Which of 10 crystals that contain selenium has a formation energy of −0.6183 eV/atom, within 0.0300 eV/atom? We calculate the formation energy one candidate at a time with PBE in Quantum ESPRESSO.

The table below lists the mean atomic mass of each candidate, which is already known:

```json
[
  {"candidate": "Ge3Se2O4 (C2)", "mean atomic mass (u)": 48.9},
  {"candidate": "Cd5Se4S (R3m)", "mean atomic mass (u)": 91.0},
  {"candidate": "Ge6SnTe6Se (Cm)", "mean atomic mass (u)": 99.9},
  {"candidate": "MgPbSeS (P4/mmm)", "mean atomic mass (u)": 85.6},
  {"candidate": "Zn2TeSe (P-6m2)", "mean atomic mass (u)": 84.3},
  {"candidate": "Mg4Se3S (Pm-3m)", "mean atomic mass (u)": 45.8},
  {"candidate": "MgPb2SeS2 (Immm)", "mean atomic mass (u)": 97.0},
  {"candidate": "CdHg5Se6 (Pm)", "mean atomic mass (u)": 132.4},
  {"candidate": "InAgSe2 (P4/mmm)", "mean atomic mass (u)": 95.2},
  {"candidate": "ScAlGaInSe6 (Cm)", "mean atomic mass (u)": 73.0}
]
```

Among crystals that contain selenium, a higher mean atomic mass has mostly gone with a higher formation energy in earlier results, and the search uses this as a guide.

1. The calculation for Mg4Se3S, the first candidate, yields a formation energy of −1.2734 eV/atom.
2. Since the value is below the target, we turn to Cd5Se4S, with a higher mean atomic mass of 91.0 u. It returns −0.6335 eV/atom.

This crystal falls within the tolerance and is therefore the match. The search took two runs.